### Which of the crystals with the bcc structure has the wanted elastic constant C12

We seek, among 13 crystals with the bcc structure, a crystal with an elastic constant C12 of 219.9 GPa. A deviation of 6.0 GPa is accepted. Each candidate is calculated separately with PET-OMat-S, using UPET. We begin with known results. Earlier calculations provide the volume per atom of each candidate, as listed below.

```
candidate  volume per atom (Å³)
Ta                       18.249
Na                       36.934
K                        72.873
Au                       18.004
Cr                       11.574
Ni                       10.830
Cu                       11.839
In                       27.657
Tl                       31.395
Ag                       17.906
Bi                       32.545
Sr                       53.780
Fe                       11.386
```

We draw on earlier results for crystals with the bcc structure. In these, a larger volume per atom usually comes with a lower elastic constant C12. The search is guided accordingly. First, Ta is calculated. Its elastic constant C12 is 167.9 GPa. This is too low. The next candidate should have a smaller volume per atom. We take Ni, with a volume per atom of 10.830 Å³. It gives 221.9 GPa. The search is complete after two runs. This is the crystal sought.